This section describes a search among 12 crystals that contain silicon for a density of 3.65 g/cm³, with a tolerance of 0.20 g/cm³. Calculations are performed with PBEsol in Quantum ESPRESSO 7.5, one candidate at a time. Before the search, the mean atomic mass of each candidate is already available, as shown in the following table.

```json
[
  {"candidate": "AgSiB", "structure": "P6_3/mmc", "mean atomic mass (u)": 48.92},
  {"candidate": "YZnSiN3", "structure": "Cc", "mean atomic mass (u)": 37.40},
  {"candidate": "Si3Ge4Sn2C", "structure": "R3m", "mean atomic mass (u)": 62.42},
  {"candidate": "Ta3SiC4", "structure": "P-43m", "mean atomic mass (u)": 77.37},
  {"candidate": "WSiC2", "structure": "Pmn2_1", "mean atomic mass (u)": 58.99},
  {"candidate": "TiSi4C5", "structure": "R3m", "mean atomic mass (u)": 22.03},
  {"candidate": "SiGeN2O", "structure": "P2_1", "mean atomic mass (u)": 28.95},
  {"candidate": "Co2NiSi6", "structure": "Immm", "mean atomic mass (u)": 38.34},
  {"candidate": "Co2Pt3Si10", "structure": "I4/mmm", "mean atomic mass (u)": 65.60},
  {"candidate": "YTaBe2Si2", "structure": "P-3m1", "mean atomic mass (u)": 57.34},
  {"candidate": "Ti3Co3Si2Ge", "structure": "P-6", "mean atomic mass (u)": 49.91},
  {"candidate": "TiSi", "structure": "zinc blende", "mean atomic mass (u)": 37.98}
]
```

Earlier results for crystals that contain silicon show that those with a higher mean atomic mass mostly have a higher density. This is used to guide the choice of candidates.

The calculation of YZnSiN3 is carried out first and gives 5.08 g/cm³. A lower mean atomic mass is sought in the next candidate because the last result lies above the target. This leads to SiGeN2O, with 28.95 u, which gives 3.72 g/cm³. This is within the tolerance around the target of 3.65 g/cm³, so this crystal is the one sought. The search is ended after two runs.